# A target volume per atom among crystals that contain bromine

For a set of 9 crystals that contain bromine, the task is to find one with a volume per atom of 16.342 Å³, within 0.700 Å³. Candidates are calculated one by one with r2SCAN+rVV10 in the unnamed plane-wave code. The following table gives the known mean atomic mass of each candidate.

```
candidate	structure	mean atomic mass (u)
PbBr2	R-3m	122.34
H2SeC6S2Br2	P-1	29.00
AgPbSBr	P4/nmm	106.76
PbSbS2Br	C2/m	94.60
CrBr2	C2/m	70.60
CrCuBr4	P2/m	72.53
Sr3Fe2Br2O5	I4/mmm	51.20
CrSBr	Pmmn	54.65
Na3LiAgBr2Cl3	Imm2	44.99
```

For crystals that contain bromine, earlier results show that a higher mean atomic mass mostly goes with a larger volume per atom, and the choice of candidates followed this trend.

1. We start with CrBr2, which gives a volume per atom of 26.655 Å³.
2. This is too high, so a crystal with a lower mean atomic mass is next: H2SeC6S2Br2, whose mean atomic mass is 29.00 u. It gives 16.127 Å³.

This crystal is therefore the one the search was looking for.